**Target effective electron mass among crystals that contain sulfur**

This record asks which of 12 crystals that contain sulfur has an effective electron mass of 0.28 mₑ, to within 0.02 mₑ. The effective electron mass is calculated for one candidate at a time with r2SCAN+rVV10 in VASP. Geometry relaxation was done separately with PBE+D3(BJ), and the resulting structures were used as they stood.

For each candidate, the minimum direct gap is already known from earlier calculations and is given here.

```
candidate   structure  minimum direct gap (eV)
Mo2Se3S          P3m1                      1.3
In4TeSeS2        P3m1                      0.5
Hf2Se3S          P3m1                      1.6
ZnSnS2             Cm                      1.7
In4Se3S            Cm                      0.8
HfSnS4          P-3m1                      1.9
InBi2SbS6         R3m                      0.8
SbSI             Pnma                      1.9
GaIn3Se2S2       P3m1                      1.0
ZrHf3Se2S6         Pm                      0.9
As4Se3S3           Cm                      1.1
BeSnS2             Cm                      2.5
```

Earlier work on crystals that contain sulfur suggests that their minimum direct gaps and effective electron masses mostly rise together, a larger minimum direct gap going with a larger effective electron mass. That guided the selection here.

Starting with SbSI, the calculated effective electron mass is 0.35 mₑ. The value is above the target, so ZnSnS2 is chosen for its smaller minimum direct gap of 1.7 eV. Its result is 0.27 mₑ. This crystal meets the target within the tolerance, and the search finished after two runs.